Among 9 crystals of space group P-3m1, we want one whose minimum optical phonon frequency comes to 47.65 cm⁻¹, within 0.90 cm⁻¹. Calculations run one candidate at a time with PBE+D3(BJ) in CP2K. The table below lists the volume per atom for each candidate, taken from earlier calculations.

```
candidate  volume per atom (Å³)
GaInCu2O4                 12.70
Zn3TeSe2                  20.16
RbAgBr2                   31.11
K2BaS2                    32.50
Ag2Bi3                    27.12
RbAgCl2                   27.38
In3Ag2                    22.96
Ag2Pb3                    26.51
Ga2TeSe                   27.68
```

For crystals of space group P-3m1, earlier calculations suggest that the volume per atom and the minimum optical phonon frequency tend to rise together: a larger volume per atom mostly means a higher minimum optical phonon frequency. That guides which candidate to try.

We start with Ga2TeSe, which gives a minimum optical phonon frequency of 60.65 cm⁻¹. The value lies above the target, and In3Ag2, whose volume per atom of 22.96 Å³ is smaller, is tried next. The result is 49.96 cm⁻¹. A linear estimate based on the last two results gives a volume per atom of roughly 21.94 Å³. Among those left, Zn3TeSe2 is closest at 20.16 Å³. Its result is 37.98 cm⁻¹. We are closing this search with no hit. Judging by the results so far and the rule we searched by, the volume per atom of the wanted crystal should lie between 20.16 Å³ and 22.96 Å³. None of the untried candidates has a volume per atom in that interval. The closest was In3Ag2, with 49.96 cm⁻¹.